Selecting from crystals that contain chlorine on the basis of band gap

Among 10 crystals that contain chlorine, the aim is to find one with a band gap of 4.08 eV, within 0.20 eV, by calculating the band gap with r2SCAN in the unnamed plane-wave code for one candidate after another. Already known for each candidate is the mean atomic mass, given in the following table.

\begin{tabular}{lr}
\hline
candidate & mean atomic mass (u) \\
\hline
BeCl2 (Ibam) & 26.64 \\
CdCl2 (R-3m) & 61.10 \\
NaCl (P6\_3/mmc) & 29.22 \\
CoCl2 (R-3m) & 43.28 \\
LaCl3 (P6\_3/m) & 61.31 \\
SrCl2 (fluorite) & 52.84 \\
AgCl (NiAs type) & 71.66 \\
Rb2ClF (R-3m) & 56.35 \\
SrCdCl4 (P-3m1) & 56.97 \\
KCl (CsCl type) & 37.27 \\
\hline
\end{tabular}

Since earlier results for crystals that contain chlorine show a higher mean atomic mass mostly going with a smaller band gap, the candidates are chosen accordingly.

To begin with, BeCl2 is calculated and yields 7.20 eV. Next, because the value is too high, comes SrCl2, whose mean atomic mass of 52.84 u is higher. Its result is 5.97 eV. With the result above the target, AgCl is chosen for its higher mean atomic mass of 71.66 u. It gives 1.48 eV. By a linear estimate from the last two results, the target corresponds to a mean atomic mass of about 60.76 u. The closest remaining candidate, CdCl2 at 61.10 u, gives 4.05 eV. The crystal thus meets the target within the tolerance, and the search ended.